At which pressure does W4N3 (I4/mmm) have a lattice parameter c of 8.6524 Å? We accept a deviation of 0.0050 Å. The calculations use r2SCAN in VASP 6.6.1. You can run the calculation at 0, 2, 4 and 8 GPa, but at no other setting.

We start at 0 GPa. The result is 8.6796 Å.

The current value is too high. Because pressure usually shortens the lattice parameters, the next setting is 2 GPa. This run gives 8.6536 Å.

This is close enough to 8.6524 Å. We stop after two runs.